## CsCl (CsCl type): solving for the share of Cs replaced by Ba at a wanted lattice parameter a

For CsCl (CsCl type), I searched for the share of Cs replaced by Ba that gives a lattice parameter a of 4.144 Å within 0.003 Å, using MACE-MPA-0 in MACE. Only 0, 6.25, 12.5 and 25 % can be run, and nothing in between.

A first run at 6.25 % yields 4.178 Å. The value is above target. To find the direction, a second run at 12.5 % gives 4.160 Å. The change was in the right direction but too small. A run at 25 % gives 4.144 Å. The target was 4.144 Å, and this result is within the tolerance, which ends the search.